This entry searches 9 crystals that contain cadmium for a band gap of 1.8 eV, within 0.1 eV. Each candidate is calculated in turn with WC in Quantum ESPRESSO. The geometries used here come from an earlier relaxation with PBEsol.

Each candidate is listed below with its mean atomic mass, which is already known.

```
candidate           mean atomic mass (u)
Ga2CdGeN4 (I-4)                       48
Cd3BiAs2P (P-6m2)                    104
CdSe (zinc blende)                    96
Mg2ZnCdS2O2 (Pm)                      40
Cd4Se3S (P-43m)                       90
Mg4CdO5 (I-4m2)                       29
Mg4CdO5 (Immm)                        29
CdSnO3 (R3c)                          56
Zn3Cd3TeS5 (P3m1)                     68
```

The choice is guided by earlier results for crystals that contain cadmium. In these, a higher mean atomic mass mostly comes with a smaller band gap. The search starts with CdSe. The result is 0.4 eV. This is too low. A crystal with a lower mean atomic mass is next: Mg2ZnCdS2O2, with 40 u. It gives 1.2 eV. Too low. Mg4CdO5 (I-4m2) is chosen next for its lower mean atomic mass of 29 u. The result is 1.8 eV. The crystal meets the target. No further candidates are needed.